For ZnGeN2 (R-3m), what biaxial strain in the (0001) plane gives a minimum direct gap of 1.05 eV within 0.01 eV? Calculations with PBEsol, done in ABINIT, will tell us. Only a fixed set of settings is available for the runs, namely -1, -0.5, 0, +0.5 and +1 %.

The first run, at +1 %, gives 1.00 eV.

With the starting setting at one extreme and its result too low, the remaining options all lay in one direction. Following that direction, +0.5 % was run next and gave 1.02 eV.

That was a step the right way, yet too small. The next run is further on, at 0 %, and it yields 1.05 eV.

This result meets the target within the tolerance, so we stopped the search at this point.